**Which pressure gives BeSe (zinc blende) the wanted mean nearest-neighbour distance**

The question is at which pressure the mean nearest-neighbour distance of BeSe (zinc blende) reaches 2.1880 Å, within 0.0040 Å. I answered it with PET-OMAD-S calculations in UPET. The available settings for runs are 0, 4, 8 and 12 GPa, and no others.

Starting at 0 GPa gives 2.2219 Å. The value so far is too high. Since pressure usually brings the atoms closer together, the next run was 8 GPa, which gave 2.1575 Å.

From a straight line through the last two points, the target falls at about 4.2 GPa. At 4 GPa, the nearest setting, the result is 2.1866 Å. That is close enough to 2.1880 Å, so no further runs are needed.